I want to find, among 13 films with (110) faces, one with an electron affinity of 4.29 eV within 0.10 eV. Each candidate is calculated separately with r2SCAN+rVV10 in the unnamed code. For each candidate I already know the band gap from earlier calculations:

| candidate | crystal structure | film | band gap (eV) |
|---|---|---|---|
| Cs2SiF6(110) | Fm-3m | 12.5 Å | 7.462 |
| CaF2(110) | fluorite | 9.4 Å | 6.426 |
| YScInN3(110) | I4mm | 7.0 Å | 1.198 |
| Cs2PtBr4F2(110) | – | 8 Å, F at the surface | 1.940 |
| Cs2PtH2Br4(110) | – | 8 Å, H at the surface | 2.800 |
| BP(110) | zinc blende | 6.4 Å | 0.858 |
| PbSe(110) | rock salt | 11.0 Å | 0.230 |
| Ba2YNbO6(110) | Fm-3m | 12.0 Å | 2.842 |
| MgSiO3(110) | Cmcm | 10.3 Å | 4.118 |
| TiO2(110) | Pbcn | 3.5 Å | 3.632 |
| LaNiBi(110) | half-Heusler | 9.4 Å | 0.460 |
| YPO4(110) | I4_1/amd | 12.2 Å | 5.442 |
| PbS(110) | rock salt | 14.6 Å | 0.272 |

I choose using a trend from earlier results for films with (110) faces: where the band gap is larger, the electron affinity is mostly smaller.

The first candidate is YScInN3(110). Its electron affinity is 2.62 eV.

Too low. I move to a smaller band gap and choose PbSe(110) (0.230 eV), which gives 4.32 eV.

With this I have found the crystal for the target of 4.29 eV after two runs.